For Ti3VO8 (Cm), the aim is a volume per atom of 12.80 Å³ within 0.10 Å³. The share of Ti replaced by Hf is varied, and each setting is calculated with PBE in VASP 6.6.1. The calculations are restricted to the following settings: 0, 33.3, 66.7 and 100 %.

A first calculation at 66.7 % gives a value of 13.41 Å³. The value is above the target. Since one run alone does not indicate the direction, we try 100 %, which gives 14.01 Å³.

From a straight line through the latest two values, the target falls at roughly 33 %. Running the nearest setting, 33.3 %, gives 12.81 Å³. This lies within the tolerance, which completes the search.